**Screening crystals of space group P-43m for a target mean nearest-neighbour distance**

The aim is to identify, among 9 crystals of space group P-43m, a crystal whose mean nearest-neighbour distance is 2.44 Å within 0.02 Å. Candidates are calculated sequentially with PBEsol+D3, using GPAW 26.7.0.

The following table lists the mean atomic mass, already known, for each candidate.

| candidate | mean atomic mass (u) |
|---|---|
| Ga4BiP3 | 72.60 |
| Ga4PN3 | 43.99 |
| Ga4SbN3 | 55.33 |
| Ga3InP4 | 55.99 |
| Al3GaP4 | 34.32 |
| Ga4AsN3 | 49.48 |
| GaB3N4 | 19.77 |
| Ga4AsP3 | 55.84 |
| GaIn3P4 | 67.26 |

Among crystals of space group P-43m, a higher mean atomic mass has in earlier results mostly gone with a larger mean nearest-neighbour distance, and the choice is made accordingly.

The first candidate is Ga4PN3, with a calculated mean nearest-neighbour distance of 2.05 Å. The result is too low. The next candidate therefore has a higher mean atomic mass: GaIn3P4, at 67.26 u, which gives 2.44 Å. The result agrees with the target of 2.44 Å within the tolerance, and this crystal is therefore the one that was sought.